For TiWSe2S2 (P-6m2), the biaxial strain in the (0001) plane giving a density of 6.23 g/cm³ within 0.02 g/cm³ is located with r2SCAN+D3(BJ) calculations in VASP 6.6.1. Only -2.4, -1.2, 0, +1.2 and +2.4 % are supported as settings for new runs.

The calculation at +2.4 % yields 6.12 g/cm³.

It is known that stretching a crystal usually lowers its density. With the current value too low, 0 % was therefore chosen next, and 6.35 g/cm³ was obtained.

From a straight line through the last two results, the target is expected at about +1.3 %. The run at +1.2 %, the nearest possible, gives 6.23 g/cm³.

With this, 6.23 g/cm³ is matched within the tolerance after three runs, and the search is closed.